Screening crystals of three elements for a target maximum zone-centre phonon frequency without LO shift

The search is for a crystal among 15 crystals of three elements whose maximum zone-centre phonon frequency without LO shift is 710.45 cm⁻¹ within 20.00 cm⁻¹. Calculations with PBEsol in GPAW are done for one candidate at a time. From earlier calculations, volume per atom is available for every candidate and is given in the table below.

| candidate | volume per atom (Å³) |
|---|---|
| NiRuSi2 (P4/mmm) | 11.74 |
| NaCrSe2 (R-3m) | 20.16 |
| TiAl2Cu (P3m1) | 14.93 |
| KLi2Sb (Heusler) | 22.59 |
| ScAlO3 (R3c) | 9.81 |
| LaLuO3 (P6_3/mmc) | 15.85 |
| ZrBeSi (P6_3/mmc) | 14.26 |
| Zn3TeSe2 (I-4m2) | 24.10 |
| CsGaCl3 (cubic perovskite) | 26.46 |
| Tl2BrF (P4/mmm) | 30.00 |
| TaInC2 (P6_3mc) | 15.02 |
| CdSnTe2 (P4/mmm) | 28.66 |
| V2GeC (R3m) | 11.56 |
| SiSnC2 (P-4m2) | 12.89 |
| Al2AsP (P3m1) | 21.71 |

For crystals of three elements, earlier results show that a larger volume per atom mostly goes with a lower maximum zone-centre phonon frequency without LO shift. This was used to guide the choice.

1. For KLi2Sb, taken as the first candidate, 255.98 cm⁻¹ is obtained.
2. To bring the result up, V2GeC was tried, having a smaller volume per atom of 11.56 Å³. It gives 687.68 cm⁻¹.
3. The value is too low. A candidate with a smaller volume per atom, ScAlO3 at 9.81 Å³, was calculated next and yields 698.47 cm⁻¹.

The result lies within tolerance, so this is the crystal being searched for.